### Li2Zn2AsP (R3m): finding the biaxial strain in the (0001) plane that gives a target mean nearest-neighbour distance

To find the biaxial strain in the (0001) plane at which Li2Zn2AsP (R3m) has a mean nearest-neighbour distance of 2.502 Å, within 0.001 Å, a series of CHGNet 0.3.0 calculations was run in the chgnet package. Only the settings 0, +1.2, +2.4 and +3.6 % were available for the runs.

The search begins at +2.4 %, with a result of 2.487 Å. The value is below the target. Since one run alone does not indicate the direction, a second calculation follows at 0 %, yielding 2.505 Å.

With the target enclosed by the runs at 0 % and +2.4 %, the next calculation is placed at +1.2 %, where the result is 2.502 Å. The value is close enough to the target, and the search ends after three runs.